This section searches for the strain along [0001] under uniaxial stress that gives Sc2AlBiO6 (R3) a density of 5.809 g/cm³, within 0.005 g/cm³, using SevenNet-0 in SevenNet 0.13.0. Only the settings -2, -1, 0, +1 and +2 % can be used for runs.

The first run, at 0 %, gives 5.768 g/cm³. The next run uses -2 %. It was chosen because the value so far is too low and because stretching a crystal usually lowers its density. The result is 5.821 g/cm³. The runs at -2 % and 0 % fall on either side of the target. At -1 %, which lies between them, the result is 5.795 g/cm³. The search ends without a setting inside the tolerance. The target of 5.809 g/cm³ falls between the results of -2 % and -1 %, two neighbouring settings, but neither lands close enough. The better of them is -2 %, at 5.821 g/cm³. Linear interpolation between the two results gives about -1.5 % for the target.